We want the pressure at which TlPbI3 (cubic perovskite) has a mean nearest-neighbour distance of 3.22 Å, to within 0.01 Å, and we find it with PET-MAD-S 1.6 calculations in UPET. The possible settings are 0, 2, 4 and 6 GPa. Runs at other values are not an option.

To begin with, a run at 0 GPa gives 3.39 Å. The value so far is too high. Since pressure usually brings the atoms closer together, the next setting to try is 4 GPa, which gives 3.22 Å. That is within the tolerance, so the search ends here after two runs.